**Finding a crystal with a given work function among films with (0001) faces that contain germanium**

Using the unnamed code with PBEsol, the work function was computed candidate by candidate to find which of 9 films with (0001) faces that contain germanium comes to 4.882 eV within 0.010 eV.

For reference, the table below lists the mean nearest-neighbour distance of all candidates, taken from earlier calculations.

```
candidate	crystal structure	film	mean nearest-neighbour distance (Å)
Ge3Sn2Pb3(0001)	–	11 Å, Ge at the surface	2.9592
WSiGe(0001)	P3_212	11.1 Å	2.5055
LiFe6Ge4(0001)	R-3m	12.7 Å	2.4295
Fe6GeSn(0001)	–	8 Å, Ge at the surface	2.4818
TaGe2(0001)	P6_222	17.9 Å	2.6182
Cu3Ge(0001)	P6_3/mmc	12.5 Å	2.5517
TaAlGe(0001)	–	9 Å, Al at the surface	2.6365
TaSiGe(0001)	–	9 Å, Si at the surface	2.5814
TaGeAs(0001)	–	9 Å, As at the surface	2.6337
```

Among films with (0001) faces that contain germanium, a larger mean nearest-neighbour distance has mostly gone with a smaller work function in earlier results, and the choice of candidates follows this trend.

Calculation starts with WSiGe(0001), which gives 4.445 eV.

Since the value falls short, a candidate with a smaller mean nearest-neighbour distance comes next. That is LiFe6Ge4(0001) (2.4295 Å), which gives 4.886 eV.

This matches 4.882 eV within the tolerance, and the search ends with this crystal.